### WMoSeS3 (Cm): determination of the biaxial strain in the (100) plane that yields a target effective hole mass

The target is an effective hole mass of 0.70 mₑ for WMoSeS3 (Cm), with an accepted deviation of 0.01 mₑ. The required biaxial strain in the (100) plane is found from a series of r2SCAN+D3(BJ) calculations in VASP. Calculations can be performed only at -0.75, 0, +0.75 and +1.5 %.

The initial setting is 0 %, for which the calculation gives 0.76 mₑ.

The result is too high, and one run does not show which way the setting should be changed. A second run is therefore made at −0.75 %, giving 0.80 mₑ.

Moving in the opposite direction, a run at +0.75 % is made, giving 0.72 mₑ.

The value moved toward the target without reaching it. The setting is therefore advanced further, to +1.5 %, where 0.69 mₑ is obtained.

This is within the tolerance around the target of 0.70 mₑ, and the search is ended after four runs.

For a result of exactly 0.70 mₑ, interpolation between the runs gives a setting of approximately +1.250 %.